### Search for a wanted surface energy among films that contain chromium

Which of 11 films that contain chromium has a surface energy of 1.502 J/m², within 0.050 J/m²? To answer this, the surface energy is calculated with CHGNet 0.3.0 in the chgnet package for one candidate after another.

For each candidate, the mean nearest-neighbour distance has been calculated before. These values are collected in the table below.

\begin{tabular}{lrrr}
\hline
candidate & crystal structure & film & mean nearest-neighbour distance (Å) \\
\hline
NbCrN(100) & P4/nmm & 4.5 Å & 2.0292 \\
NaCrSeS(11-20) & R3m & 3.7 Å & 2.4603 \\
NbCrP(001) & Pnma & 3.7 Å & 2.4275 \\
CrAu4(110) & I4/m & 9.2 Å & 2.7512 \\
CrAg2O2(10-10) & P-3m1 & 7.6 Å & 2.0807 \\
VCrP2(010) & Imm2 & 7.9 Å & 2.3117 \\
CrTe(10-10) & NiAs type & 3.6 Å & 2.8106 \\
CrB(001) & Cmcm & 21.7 Å & 1.9668 \\
CrSb(11-20) & NiAs type & 8.0 Å & 2.7123 \\
YCrO3(001) & Pnma & 10.4 Å & 2.0468 \\
CrB2(11-20) & P6/mmm & 4.4 Å & 1.8630 \\
\hline
\end{tabular}

For films that contain chromium, earlier results indicate that the surface energy is mostly lower where the mean nearest-neighbour distance is larger. The choice of candidates follows this trend.

First, CrTe(10-10) is calculated, giving 0.361 J/m². The result is below the target. We therefore move to a crystal with a smaller mean nearest-neighbour distance, namely VCrP2(010) (2.3117 Å), which gives 1.527 J/m². The result lies within the tolerance, which makes this the crystal the search set out to find.